Finding the biaxial strain in the (001) plane that gives BN (zinc blende) a target density

We want to find the biaxial strain in the (001) plane that brings the density of BN (zinc blende) to 3.51 g/cm³, give or take 0.01 g/cm³, using PBE in Quantum ESPRESSO. Runs can be done at -2.4, -1.6, -0.8 and 0 %, but not at any setting in between or beyond.

The search begins at 0 %, with a result of 3.46 g/cm³. Physics helps here: stretching a crystal usually lowers its density. As the current value is too low, we move to −1.6 %. The result is 3.55 g/cm³.

Drawing a straight line through the last two points puts the target near −0.89 %, so we run at −0.8 %, the closest setting available, and get 3.51 g/cm³. That falls close enough to 3.51 g/cm³, and the search is done.